For InP (zinc blende), the aim is to find the share of P replaced by As at which the bulk modulus comes to 61.01 GPa within 0.50 GPa. Calculations with PBE, carried out in Quantum ESPRESSO, settle the matter. The calculations, however, can be carried out only at the settings 0, 25, 50, 75 and 100 %, and the answer must therefore be sought among these values.

At 50 %, the starting point, the result is 53.89 GPa. This is too low, and since a single run does not show which way to go, a second run is made at 0 %. It gives 60.83 GPa. The result falls within the tolerance of the target, and the search is complete after two runs.